My aim was a crystal with an effective hole mass of 0.433 mₑ, within 0.030 mₑ, chosen from 10 crystals of space group Pm-3m. I calculated each candidate's effective hole mass in turn with r2SCAN in GPAW. I started from earlier calculations, which provide the band gap of every candidate, as listed below.

| candidate | band gap (eV) |
|---|---|
| CsRb3H4 | 2.862 |
| Na4Br3Cl | 5.189 |
| ZrHf3O8 | 3.969 |
| Li4BrCl3 | 6.829 |
| Hf3TiO8 | 1.958 |
| BaSr3S4 | 2.734 |
| Ca3AsI3 | 1.676 |
| Cs3RbH4 | 2.189 |
| Li12Bi3Sb | 0.768 |
| Sr3AsBr3 | 1.897 |

Among crystals of space group Pm-3m, earlier results suggest that a larger band gap mostly goes with a larger effective hole mass. That gave me a way to choose. I began with Li12Bi3Sb and got 0.254 mₑ. The result is below the target, so I picked Hf3TiO8, whose band gap is larger at 1.958 eV. It gives 0.673 mₑ. The linear estimate from the last two results is a band gap of about 1.276 eV. Ca3AsI3, with 1.676 eV, is nearest among those left and gives 0.393 mₑ. Falling short of the target, I turned to a crystal with a larger band gap, Sr3AsBr3 at 1.897 eV. It gives 0.423 mₑ. The result for Sr3AsBr3 is 0.423 mₑ, close enough to 0.433 mₑ, after four runs in total.